This section seeks, among 12 crystals of two elements, a crystal whose elastic constant C12 equals 133 GPa to within 4 GPa, with each candidate calculated in turn using PET-OMat-S as implemented in UPET.

For each of the candidates, the volume per atom is known from previous calculations, as summarised in the table that follows.

| candidate | structure | volume per atom (Å³) |
|---|---|---|
| Cu7Ir | P4/mmm | 12.217 |
| LaN | rock salt | 18.693 |
| In5Cu2 | I4/mmm | 21.777 |
| TaCo2 | cubic Laves | 12.630 |
| CoNi2 | CdI2 type | 10.777 |
| MoP | WC type | 14.494 |
| V2Al | P4_2/mnm | 14.027 |
| CdSe | wurtzite | 29.895 |
| Ru3O4 | Fd-3m | 11.540 |
| Li2Pt | P6_3/mmc | 13.740 |
| Li7Mo | Fm-3m | 17.971 |
| V8Cr | I4/mmm | 13.207 |

Previous results for crystals of two elements suggest an opposing trend: where the volume per atom is larger, the elastic constant C12 is mostly lower, and the search draws on this.

Starting with TaCo2, the calculation gives an elastic constant C12 of 149 GPa.

Because the value exceeds the target, V2Al is tried next, since its volume per atom of 14.027 Å³ is larger. It returns 106 GPa.

A straight line through the last two results puts the target at a volume per atom of about 13.150 Å³. Among the remaining candidates, V8Cr comes nearest, with 13.207 Å³, and it gives 133 GPa.

This crystal thus meets the target of 133 GPa, which concludes the search.